This search finds the pressure that brings the lattice parameter a of SiGe5 (I-4m2) to 3.92 Å, with a tolerance of 0.01 Å. All runs were done with PET-OMAD-S in UPET. For this question, the choice is limited to 0, 1.5, 3 and 4.5 GPa, since those are the only settings at which runs are possible.

The first run, at 0 GPa, gives 3.98 Å.
At this point the result is too high. It is known that pressure usually shortens the lattice parameters. Following that, the next run uses 3 GPa, and the value there is 3.93 Å.
This falls inside the tolerance, so no further runs are needed. In total the search took two runs.